Which of 14 crystals that contain magnesium has an effective hole mass of 0.477 mₑ, within 0.070 mₑ? I calculate the effective hole mass candidate by candidate with LDA in SIESTA 5.4.2. Before starting, I collect the known minimum direct gap of each candidate from earlier calculations in a table.

| candidate | minimum direct gap (eV) |
|---|---|
| Mg5HgO6 (P-6m2) | 0.387 |
| MgSiAs2 (Pna2_1) | 1.699 |
| MgPb5Se2S4 (Amm2) | 0.788 |
| Mg5Se4S (Immm) | 1.791 |
| Mg3PH3 (Pm-3m) | 2.373 |
| MgZr4ZnO10 (Amm2) | 4.345 |
| MgZnCd2S4 (Pm) | 1.790 |
| Mg3Zn2Hg3Se8 (Cmm2) | 0.681 |
| MgZnSe2 (Pmc2_1) | 1.952 |
| Mg3AsH3 (Pm-3m) | 2.102 |
| MgPbS2 (R-3m) | 1.356 |
| Mg3Zn3Se5S (Cm) | 1.750 |
| Ca2MgS3 (P-3m1) | 3.162 |
| MgGeO3 (R-3) | 3.962 |

Guide for the search: among crystals that contain magnesium, earlier results show that a larger minimum direct gap mostly comes with a larger effective hole mass.

I begin with MgZr4ZnO10 and obtain an effective hole mass of 3.193 mₑ. Since the result exceeds the target, I choose Mg3Zn2Hg3Se8, with a smaller minimum direct gap of 0.681 eV. It yields 0.215 mₑ. Drawing a straight line through the last two results gives a minimum direct gap of about 1.003 eV for the target. Of those left, MgPb5Se2S4 is closest, at 0.788 eV. The result is 0.240 mₑ. Since the result falls short of the target, I choose MgPbS2, with a larger minimum direct gap of 1.356 eV. It yields 0.304 mₑ. The linear estimate points to a minimum direct gap of about 2.891 eV. I take Ca2MgS3, whose minimum direct gap of 3.162 eV is nearest among the remaining ones, and get 0.475 mₑ. That matches the target of 0.477 mₑ within the tolerance, and I stop after five runs.